At which biaxial strain in the (001) plane does the density of Al2GaBAs4 (P-42m) reach 4.357 g/cm³, within 0.009 g/cm³? I answered this with PBEsol calculations in GPAW. I have -1.2, 0, +1.2 and +2.4 % to choose from when setting up runs, and nothing in between.

I began with 0 % and got 4.419 g/cm³. The result so far is too high. Since stretching a crystal usually lowers its density, I moved to +1.2 %, which gives 4.361 g/cm³. This lies within the tolerance, which ends the search after two runs.